Using LDA in VASP, candidates from 12 crystals of space group P-31m are calculated in turn to find a density of 5.5 g/cm³, within 0.4 g/cm³. The mean atomic mass is already known for every candidate and is listed below.

| candidate | mean atomic mass (u) |
|---|---|
| Nb2C | 65.94 |
| AlGeTe3 | 96.48 |
| SrAs2O6 | 37.05 |
| W2Si | 131.92 |
| W2C | 126.56 |
| Nb6CN2 | 66.38 |
| Ta6CN2 | 125.08 |
| SrRu2O6 | 42.86 |
| Ta2C | 124.64 |
| MgSn2I3Br3 | 98.02 |
| V6CN2 | 38.41 |
| Ta2N | 125.30 |

For crystals of space group P-31m, earlier calculations found a higher density mostly where the mean atomic mass is higher. The next candidate is picked on that basis.

1. Nb2C is calculated first and gives 8.1 g/cm³.
2. That is too high, so the next candidate should have a lower mean atomic mass: SrRu2O6, with 42.86 u, which gives 5.5 g/cm³.

This is the crystal sought, and the search ends.